Using PBEsol in VASP, we searched for the strain along [001] under uniaxial stress at which the Fermi velocity of ZrCu (Cmcm) equalled 2.396 ×10⁵ m/s within 0.008 ×10⁵ m/s. Calculations were limited to the settings 0, +1, +2 and +3 %.

The first run, at 0 %, gave 2.440 ×10⁵ m/s. With the first run at the end of the available range and its result too high, every remaining candidate lay on one side. We took +2 % next and obtained 2.340 ×10⁵ m/s.

Treating the last two results as lying on a straight line gave an estimate of about +0.9 %, so the next run was made at +1 %, yielding 2.393 ×10⁵ m/s. The result was close enough to 2.396 ×10⁵ m/s, within the tolerance, and the search stopped here.